Locating the biaxial strain in the (100) plane at which BaTi2O5 (C2) reaches a target effective hole mass

At which biaxial strain in the (100) plane does the effective hole mass of BaTi2O5 (C2) reach 2.627 mₑ, within 0.050 mₑ? This is answered with PBEsol calculations in Quantum ESPRESSO. Runs are available only at -3.6, -2.4, -1.2 and 0 %.

The search begins at 0 %, with a result of 2.720 mₑ.

Run one sat at the edge of the available settings and came out too high. With one side left to search, −2.4 % is next. Result: 2.241 mₑ.

Between −2.4 % and 0 % lies the target. At −1.2 % the value is 2.465 mₑ.

Settings −1.2 % and 0 % are neighbours, and the target 2.627 mₑ falls between their results. Both lie outside the tolerance, so no setting is accepted. 0 % comes closest, with 2.720 mₑ. By linear interpolation the target corresponds to roughly −0.4 %.